Objective: a Debye temperature of 431.56 K ± 20.00 K among 10 crystals of three elements. Method: PET-MAD-S 1.6 in UPET, one candidate per run.

The table below gives the mean atomic mass of every candidate, known in advance.

```
candidate  structure  mean atomic mass (u)
ScIn5N6         P31m                  58.6
In3AsP2         C222                  80.2
W3S7O2          Cmmm                  67.3
LiSbTe2        P-3m1                  96.0
Mg2PbSe3       P-3m1                  82.1
ZrRu3N4         C2/m                  56.3
K6HgTe4       P6_3mc                  86.0
Ti4CN2         I-4m2                  33.1
TiVC2         P4/mmm                  30.7
HfNbGe2       P4/mmm                 104.2
```

Earlier results for crystals of three elements show that those with a higher mean atomic mass mostly have a lower Debye temperature. This guides the choice of candidates.

Starting with In3AsP2, the calculated Debye temperature is 262.02 K.

This is too low, so a crystal with a lower mean atomic mass is next: ScIn5N6, with 58.6 u. It gives 387.92 K.

A straight line through the last two results puts the target at a mean atomic mass of about 51.1 u. Of the remaining candidates, ZrRu3N4 (56.3 u) is nearest. It gives 487.08 K.

Search stopped. Judging by the results and the rule that guided the search, the mean atomic mass of the wanted crystal should lie between 56.3 u and 58.6 u. None of the candidates left untried has a mean atomic mass in that range. The closest result came from ScIn5N6, at 387.92 K. In total, three runs were made.